**Screening crystals that contain lead by formation energy**

This entry identifies which of 13 crystals that contain lead has a formation energy of -2.7323 eV/atom, within 0.1000 eV/atom. It calculates the formation energy for one candidate at a time with PBE in VASP. Earlier calculations give the volume per atom of each candidate, as the following table lists.

| candidate | structure | volume per atom (Å³) |
|---|---|---|
| YPbPTe | P4/mmm | 28.9 |
| Zn2FeRu3Pb2 | I4mm | 16.3 |
| Ni3Si3Pb2P6 | I-43m | 17.6 |
| Si2GePb5 | Cm | 34.6 |
| PbO2 | rutile | 14.8 |
| MgSn3PbTe2Se3 | Cm | 29.5 |
| CuPbOF | P4/nmm | 14.8 |
| HfTiPb2S6 | Pmm2 | 25.9 |
| CaTi2PbO6 | P4/mmm | 12.1 |
| MnAl12Pb16 | Cm | 26.1 |
| Li2Nb2PbO7 | I4/mmm | 12.2 |
| Li2TiPbO4 | I-4m2 | 12.7 |
| Y6SnPb | P4/mmm | 28.7 |

Earlier results for crystals that contain lead show that those with a larger volume per atom mostly have a higher formation energy. This guides the choice of candidates.

The first candidate is YPbPTe. Its formation energy is -0.7481 eV/atom. Since the value lies above the target, the search picks Li2TiPbO4, whose volume per atom of 12.7 Å³ is smaller. It gives -2.0030 eV/atom. That is too high, so the next candidate has a smaller volume per atom: CaTi2PbO6, with a volume per atom of 12.1 Å³. It gives -2.7035 eV/atom. The crystal therefore fits the target, which ends the search.